### Finding the strain along [110] under uniaxial stress that gives ZrTi3O8 (P-4m2) a target transverse strain

Which strain along [110] under uniaxial stress brings the transverse strain of ZrTi3O8 (P-4m2) to -0.27 %, within 0.05 %? Calculations with rigid-ion Morse in LAMMPS can answer this. The available settings are limited to -1.5, -0.75, +0.75 and +1.5 %, so the answer has to be taken from among these.

At +1.5 %, the calculation gives -0.52 %. At this point the result is too low. It is known that a crystal that is stretched in one direction usually shrinks across it, so the search moves to +0.75 %. This gives -0.26 %.

With the result inside the tolerance, the search stops at this point. If one interpolates between the runs, a value of exactly -0.27 % corresponds to about +0.779 %.